I need the biaxial strain in the (100) plane at which PtSn2SeS5 (Cm) has a minimum direct gap of 1.149 eV, with a tolerance of 0.004 eV. To find it I ran PBE+D3(BJ) calculations in VASP at several settings. Only the following settings can be run: 0, +1, +2 and +3 %.

The first run, at +3 %, gives 1.066 eV. I began at one end of the available settings. The value was too low, so the only settings left to try were on one side, and I continued with +2 %. It gave 1.096 eV.

From the last two runs, a linear estimate points to about +0.2 %, so I chose 0 % as the nearest available setting. It gives 1.150 eV. That meets the target within tolerance. I ended the search after three runs.